Tuning the volume per atom of Li2O (antifluorite) through the share of O replaced by Te

To find the share of O replaced by Te at which Li2O (antifluorite) attains a volume per atom of 17.73 Å³, within 0.70 Å³, we performed a series of PBEsol calculations with Quantum ESPRESSO. Since runs are possible only at 0, 25, 75 and 100 %, the answer is restricted to these values.

At 25 %, the initial run gives 11.41 Å³. As this falls short of the target and the direction of the dependence was not yet known, we made a second run at 0 % and obtained 7.98 Å³. A straight line through the last two results reaches the target at about 71 %. The nearest available setting is 75 %, which gives 18.10 Å³. This result, 18.10 Å³ at 75 %, lies within the tolerance of the target, so the search ends after three runs.